### Selecting among crystals of two elements by Debye temperature

Which of 8 crystals of two elements has a Debye temperature of 467.95 K, within 20.00 K? To answer this, the Debye temperature is calculated with vdW-DF3-opt2 in Quantum ESPRESSO 7.5 for one candidate after another.

For each candidate, the mean atomic mass is already known and is given in the following table.

```
candidate,structure,mean atomic mass (u)
Si5Sn,I-4m2,43.19
CdSe,zinc blende,95.69
ZnO,rock salt,40.69
Zr3C2,P-3m1,59.54
HgSe,zinc blende,139.78
CuO,rock salt,39.77
ZrN,rock salt,52.62
MgB2,P6/mmm,15.31
```

The selection is guided by a trend seen in earlier results for crystals of two elements: a higher mean atomic mass mostly comes with a lower Debye temperature.

We start with ZnO, which gives 489.95 K. This is too high, so the next candidate has a higher mean atomic mass: Si5Sn, whose mean atomic mass is 43.19 u. It gives 464.87 K. With this result, the search for a crystal near 467.95 K is complete.